For CaSnSe2 (R-3m), the question is what biaxial strain in the (11-20) plane gives a mean nearest-neighbour distance of 3.0150 Å, within 0.0005 Å. Runs at different settings were calculated in VASP with PBE. No settings other than 0, +0.75, +1.5 and +2.25 % can be used in the calculations.

Starting at 0 %, the calculated value is 3.0087 Å.

Because stretching a crystal usually moves its atoms apart, and the value at this point is too low, it makes sense to move to +1.5 %. This run gave 3.0150 Å. The result is within the tolerance, so the search is complete after two runs.